This page tracks a search through 8 crystals of space group I-42m that contain germanium for a transverse speed of sound of 2.744 km/s within 0.050 km/s, with each candidate calculated separately in UPET at the PET-OMat-S level.

For each candidate, the volume per atom is known from earlier work, and the table below summarises it.

| candidate | volume per atom (Å³) |
|---|---|
| Si2GeSn5 | 30.55 |
| Al3Co4SiGe4 | 14.75 |
| AlCo4Si3Ge4 | 14.24 |
| Cu2HgGeTe4 | 29.56 |
| Li2CdGeTe4 | 31.93 |
| CoCu2GeTe4 | 26.66 |
| CaCu2GeSe4 | 24.61 |
| HfCo4Ge6 | 15.02 |

Earlier results for crystals of space group I-42m that contain germanium show that those with a larger volume per atom mostly have a lower transverse speed of sound, and this guides which candidate to try next.

For CoCu2GeTe4, the first candidate, the calculation yields 1.520 km/s. Because the result is too low, we choose AlCo4Si3Ge4 next, whose volume per atom of 14.24 Å³ is smaller. Its value is 2.749 km/s. That matches the target of 2.744 km/s closely enough, and this crystal is the one the search was after.